### Finding the wanted bulk modulus among crystals of space group Pm that contain phosphorus

The question is which of 13 crystals of space group Pm that contain phosphorus has a bulk modulus of 70.29 GPa, within 1.00 GPa. I calculate the bulk modulus with MACE-MPA-0+D3(BJ) in MACE, one candidate at a time.

We already have the mean nearest-neighbour distance for every candidate from earlier calculations. They are:

| candidate | mean nearest-neighbour distance (Å) |
|---|---|
| Al4Ga2As3P3 | 2.380 |
| GaIn5As3P3 | 2.529 |
| Al4GaIn5P10 | 2.415 |
| Al2Ga2InP5 | 2.375 |
| Al2Ga2Sb3P | 2.507 |
| ZrTiP2Cl2 | 2.500 |
| Ga4Sb2AsP | 2.461 |
| AlGa2InSbP3 | 2.418 |
| Ga5InAs3P3 | 2.401 |
| GaIn5As5P | 2.559 |
| GaIn5As2P4 | 2.515 |
| Al2Ga6P7N | 2.258 |
| AlGaIn3P5 | 2.432 |

For crystals of space group Pm that contain phosphorus, earlier results show the bulk modulus mostly falling as the mean nearest-neighbour distance rises. I use this to pick the next candidate. My first calculation is for Al4Ga2As3P3 and gives 89.80 GPa. That is too high, so I take a crystal with a larger mean nearest-neighbour distance next: Ga4Sb2AsP, whose mean nearest-neighbour distance is 2.461 Å. It gives 66.73 GPa. From the last two results, a straight line gives about 2.449 Å for the mean nearest-neighbour distance. I take AlGaIn3P5 (2.432 Å), the nearest candidate left, and get 80.68 GPa. The search stops here. Going by the results and the rule that guides the search, the crystal we want has a mean nearest-neighbour distance from 2.432 Å to 2.461 Å. No remaining candidate falls there, and the nearest value I find is 66.73 GPa, for Ga4Sb2AsP.